This section determines the strain along [001] under uniaxial stress for which Si4Ge5Sn (Cm) has a density of 4.173 g/cm³, with a tolerance of 0.009 g/cm³. The calculations were done with VASP at the PBE level. Runs are limited to 0, +1.5, +3 and +4.5 %.

The search starts at +4.5 %, with a result of 4.102 g/cm³. The current result is too low. Since stretching a crystal usually lowers its density, the next run uses +3 %, on the side this indicates. It gives 4.147 g/cm³. The linear estimate is +2.1 %. The next run is therefore at +1.5 %, and it gives 4.193 g/cm³. Settings +1.5 % and +3 % are adjacent among those available, and the target of 4.173 g/cm³ lies between their results. Neither result is within the tolerance. The closest is that of +1.5 %, at 4.193 g/cm³. Linear interpolation between the two results reaches 4.173 g/cm³ at about +2.2 %.